### A target density sought across crystals that contain oxygen

Out of 12 crystals that contain oxygen, the search looks for one with a density of 9.866 g/cm³ ± 0.100 g/cm³. Each candidate is calculated in turn with r2SCAN in the unnamed plane-wave code.

The mean atomic mass, known for all candidates, is given in the table below.

\begin{tabular}{lrr}
\hline
candidate & structure & mean atomic mass (u) \\
\hline
LaAl2BiO6 & I-42m & 49.8 \\
Rh2WO6 & P4\_2/mnm & 54.0 \\
Mg2GaIn3O8 & R-3m & 42.2 \\
NbAsO4 & Cmmm & 38.6 \\
RbTaO3 & cubic perovskite & 62.9 \\
BaCaW2O8 & I-4 & 56.1 \\
Ba2SrO3 & Cmcm & 68.4 \\
CaHgO2 & R-3m & 68.2 \\
BaSrTiNbO6 & F-43m & 46.2 \\
GaInAg2O4 & C2/m & 58.0 \\
LuTaO4 & C2/c & 70.0 \\
Zn2SiO4 & I-42d & 31.8 \\
\hline
\end{tabular}

The choice of candidate is guided by earlier results for crystals that contain oxygen: where the mean atomic mass is higher, the density is mostly higher as well.

The first candidate is BaCaW2O8, with a density of 6.230 g/cm³. Since the result is below target, LuTaO4 is chosen for its higher mean atomic mass of 70.0 u. It gives 9.822 g/cm³. With this result the target of 9.866 g/cm³ is met within the tolerance, and this crystal is therefore the answer.